A target band gap among crystals of space group P-43m that contain sulfur

The task is to find which of 10 crystals of space group P-43m that contain sulfur has a band gap of 1.76 eV, within 0.10 eV. The band gap is calculated for one candidate at a time, with r2SCAN in VASP. The crystal structures had been relaxed beforehand with a different method, PBEsol.

The mean atomic mass is already known for every candidate and is listed below:

```json
[
  {"candidate": "K7LiS4", "mean atomic mass (u)": 34.07},
  {"candidate": "Cd4TeS3", "mean atomic mass (u)": 84.18},
  {"candidate": "Cd3HgS4", "mean atomic mass (u)": 83.26},
  {"candidate": "Cd4S3O", "mean atomic mass (u)": 70.23},
  {"candidate": "Zr3HfS8", "mean atomic mass (u)": 59.05},
  {"candidate": "ZnCd3S4", "mean atomic mass (u)": 66.36},
  {"candidate": "Hg4Se3S", "mean atomic mass (u)": 133.92},
  {"candidate": "Hg4SeS3", "mean atomic mass (u)": 122.19},
  {"candidate": "K3Li5S4", "mean atomic mass (u)": 23.35},
  {"candidate": "Cs4SnS4", "mean atomic mass (u)": 86.51}
]
```

Within crystals of space group P-43m that contain sulfur, those with a higher mean atomic mass have in earlier results mostly shown a smaller band gap, so the mean atomic mass serves as a guide when choosing among the candidates.

For the first candidate, Cd4TeS3, the calculation gives 1.17 eV. The value is too low. A lower mean atomic mass should help, so we take ZnCd3S4, whose mean atomic mass is 66.36 u, and obtain 1.82 eV. The search is thus finished after two runs, since this crystal is the one we set out to find.